The task is to find, among 8 crystals that contain calcium, one with a minimum direct gap of 2.4 eV, to within 0.1 eV. Each candidate needs its own PBEsol calculation in GPAW.

We start from known values. The next table gives the volume per atom of each candidate from earlier work.

```
candidate    structure  volume per atom (Å³)
Ca3AsN           Pm-3m                 20.94
Ca6P3Br2Cl        P31m                 28.86
Sr3CaHF7          Amm2                 15.32
Ca2WTeO8           I-4                 12.83
Ca6Bi3Br2Cl       P31m                 35.54
Ca3AsCl3         Pm-3m                 26.30
K2CaC2O6          R-3m                 13.61
CaTiO3          I4/mcm                 11.12
```

For crystals that contain calcium, previous calculations show that volume per atom and minimum direct gap mostly move in opposite directions. A larger volume per atom thus points to a smaller minimum direct gap, and we choose accordingly.

You start with Ca6P3Br2Cl, which gives 2.1 eV. Since the value falls short of the target, Ca3AsCl3 comes next, with a smaller volume per atom of 26.30 Å³. It gives 1.7 eV. The result for Ca3AsCl3 moves away from the target, against the rule of thumb, so the volume per atom is not all that counts. The search continues. To raise the value, you take Ca3AsN, with a smaller volume per atom (20.94 Å³), and obtain 0.7 eV. Contrary to the rule, Ca3AsN moves away from the target. So the volume per atom is only part of the picture, and the search goes on. Since the value falls short of the target, CaTiO3 comes next, with a smaller volume per atom of 11.12 Å³. It gives 2.4 eV. That matches the target of 2.4 eV, and the search ends after four runs.